# Screening crystals that contain sulfur for a target maximum zone-centre phonon frequency without LO shift

To find which of 16 crystals that contain sulfur came to a maximum zone-centre phonon frequency without LO shift of 337.23 cm⁻¹, within 7.00 cm⁻¹, candidates were calculated singly in CP2K 2026.2 with optB88-vdW. Values of mean nearest-neighbour distance from earlier calculations were available for all candidates and are given below.

\begin{tabular}{lr}
\hline
candidate & mean nearest-neighbour distance (Å) \\
\hline
GaInS2 (P6\_3mc) & 2.469 \\
CsBiS2 (R-3m) & 3.048 \\
WS2 (R3m) & 2.423 \\
TaReS4 (P-6m2) & 2.441 \\
GeSeS (P2/m) & 2.514 \\
HfPtSe2S2 (Pm) & 2.500 \\
PbS (rock salt) & 3.038 \\
SnS2 (Pa-3) & 2.642 \\
ZrHfSe3S (P3m1) & 2.648 \\
K2GaInS4 (I-4) & 2.547 \\
Hf2SnS6 (C2/m) & 2.542 \\
Li2GaInS4 (I-4) & 2.370 \\
ZnCu2PbS4 (I-42m) & 2.378 \\
PtSnS4 (P-3m1) & 2.522 \\
GeS2 (Pa-3) & 2.507 \\
Ge3PbSe2S2 (Imm2) & 2.629 \\
\hline
\end{tabular}

The search was guided by a trend seen earlier for crystals that contain sulfur: where the mean nearest-neighbour distance was larger, the maximum zone-centre phonon frequency without LO shift was mostly lower.

The search began with WS2, which gave 420.39 cm⁻¹.

The value lay above the target, so Ge3PbSe2S2, with a larger mean nearest-neighbour distance (2.629 Å), followed. It gave 243.07 cm⁻¹.

The straight line through the last two points reached the target at a mean nearest-neighbour distance near 2.520 Å. The next candidate was therefore PtSnS4, whose mean nearest-neighbour distance is 2.522 Å. It gave 338.03 cm⁻¹.

The crystal therefore met the requirement, and the search stopped here.